At what pressure does the band gap of SrF2 (fluorite) come to 10.008 eV, within 0.050 eV? This is answered by calculations with HSE06+D3(BJ), carried out in VASP. All crystal structures in this set come from an earlier relaxation with PBEsol. Calculations exist at 0, 5, 10, 15 and 20 GPa. Settings in between were not run.

The search starts at 0 GPa, where the result is 9.140 eV. The first run used a setting at one end of the available range, and its value came out too low. Only settings on one side of it remain, so the next run uses 5 GPa. It gives 9.502 eV.

A linear estimate from the last two runs gives about 12.0 GPa. The next run is therefore at 10 GPa, the nearest available setting, and the result is 9.805 eV. From a straight line through the last two points, the target lies at about 13.3 GPa. The run at 15 GPa, which is closest to that, gives 10.033 eV. That lies close enough to the target of 10.008 eV, so no further runs are needed.

All runs from this section appear in the table that follows, listed in the order they were made.

| pressure (GPa) | band gap (eV) |
|---|---|
| 0 | 9.140 |
| 5 | 9.502 |
| 10 | 9.805 |
| 15 | 10.033 |